The density across crystals of the Cu3Au type that contain palladium: a search for one value

Using PBE in VASP, we calculate the density of 12 crystals of the Cu3Au type that contain palladium one at a time until one reaches 9.46 g/cm³, within 0.20 g/cm³.

The table lists the mean atomic mass of each candidate, which we already know.

```
candidate  mean atomic mass (u)
PdGe3                        81
TiPd3                        92
K3Pd                         56
Pd3Sn                       109
PdS3                         51
Al3Pd                        47
ScPd3                        91
AuPd3                       129
PdB3                         35
PdSb3                       118
PdTe3                       122
Pd3Cl                        89
```

Among crystals of the Cu3Au type that contain palladium, a higher mean atomic mass mostly goes with a higher density, according to earlier results. This guides our next pick.

For PdS3, our first candidate, the density is 5.21 g/cm³. Too low. A higher mean atomic mass should help, so we try TiPd3 (92 u) and get 10.08 g/cm³. A straight line through the last two results puts the target at a mean atomic mass of about 87 u. Of the candidates left, Pd3Cl comes nearest (89 u), and it gives 8.94 g/cm³. The result falls short, so we pick ScPd3, whose mean atomic mass is higher at 91 u. We obtain 9.40 g/cm³. That value matches the target, 9.46 g/cm³, and the search ends after four runs.